Searching crystals of space group P4/m for a chosen density of states near the Fermi level

Which of 14 crystals of space group P4/m has a density of states near the Fermi level of 0.39 states/eV per atom, within 0.03 states/eV per atom? We calculate the density of states near the Fermi level for one candidate at a time with PBEsol in VASP 6.6.1. We already have the mean atomic mass for all candidates. The table lists it.

| candidate | mean atomic mass (u) |
|---|---|
| Co4PdPt5 | 132 |
| HfTi5Ge4 | 71 |
| MnFeW4B4 | 89 |
| Fe5Co4Pd | 62 |
| Al5NiRh4 | 61 |
| CaZrB4C4 | 22 |
| Li2TaNbSe6 | 76 |
| CaMnB4C4 | 19 |
| Li2TaNbS6 | 48 |
| Li2NbVSe6 | 63 |
| SrZrB4C4 | 27 |
| NbAl4Ru5 | 71 |
| CaTaB4C4 | 31 |
| Li2NbBiO6 | 41 |

For crystals of space group P4/m, earlier results show that a higher mean atomic mass mostly goes with a higher density of states near the Fermi level. This guides the choice.

First comes SrZrB4C4, with a result of 0.10 states/eV per atom. Since the value is too low, the next candidate has a higher mean atomic mass. That is Li2NbBiO6, with 41 u. Its result is 0.04 states/eV per atom. The rule of thumb failed for Li2NbBiO6. Its result is further from the target, so mean atomic mass is not the whole story. The search continues. Since the value is too low, the next candidate has a higher mean atomic mass. That is HfTi5Ge4, with 71 u. Its result is 0.81 states/eV per atom. Assuming a straight line through the last two results, the target lies at a mean atomic mass of about 55 u. We pick Al5NiRh4, whose mean atomic mass of 61 u is closest, and get 0.41 states/eV per atom. So this crystal is the one. The search took four runs.